Which of 11 crystals that contain copper has a volume per atom of 19.8 Å³, within 0.6 Å³? We calculate the volume per atom for one candidate at a time with PBEsol in VASP. The candidates and their known mean atomic mass are as follows.

<table>
<tr><th>candidate</th><th>mean atomic mass (u)</th></tr>
<tr><td>CuO (NiAs type)</td><td>39.77</td></tr>
<tr><td>CuO (R-3m)</td><td>39.77</td></tr>
<tr><td>CuSn3 (P6_3/mmc)</td><td>104.92</td></tr>
<tr><td>Cu2O (antifluorite)</td><td>47.70</td></tr>
<tr><td>CuF (P6_3/mmc)</td><td>41.27</td></tr>
<tr><td>TlCu2S2 (I4/mmm)</td><td>79.12</td></tr>
<tr><td>CuPt (P4/nmm)</td><td>129.31</td></tr>
<tr><td>AlCu3 (ReO3 type)</td><td>54.41</td></tr>
<tr><td>CdCu3 (Cu3Au type)</td><td>75.76</td></tr>
<tr><td>CuSn3 (I4/mmm)</td><td>104.92</td></tr>
<tr><td>Ni6CuS16 (R-3)</td><td>40.38</td></tr>
</table>

Earlier results for crystals that contain copper link the two properties: a higher mean atomic mass usually means a larger volume per atom. We use this to choose.

The first calculation, for AlCu3, gives a volume per atom of 23.6 Å³.

That is too high. So we take a crystal with a lower mean atomic mass: CuO (NiAs type), at 39.77 u. It gives 9.2 Å³.

The last two results, joined by a straight line, point to a mean atomic mass of about 50.55 u. Nearest among the remaining crystals is Cu2O, with 47.70 u. Its result is 10.9 Å³.

No crystal was found. Judging by the results and the search rule, the wanted mean atomic mass lies between 47.70 u and 54.41 u. Every untried candidate falls outside this window. The nearest value came from AlCu3, with 23.6 Å³.